Which biaxial strain in the (10-10) plane gives Se (P3_221) a density of 5.186 g/cm³, within 0.006 g/cm³, is determined here by calculations with PBE+D3 in CP2K. Runs could be performed at -3.6, -2.4, -1.2 and 0 % and at no other settings.

To begin with, a run at 0 % gives 5.096 g/cm³. The value so far was too low. Since stretching a crystal usually lowers its density, the next run moved to -1.2 %, which gave 5.146 g/cm³.

Drawing a straight line through the last two results puts the target near -2.2 %, so the next run is at -2.4 %, the closest setting available. It gives 5.188 g/cm³. Since this is within the tolerance of the target value, the search was complete after three runs.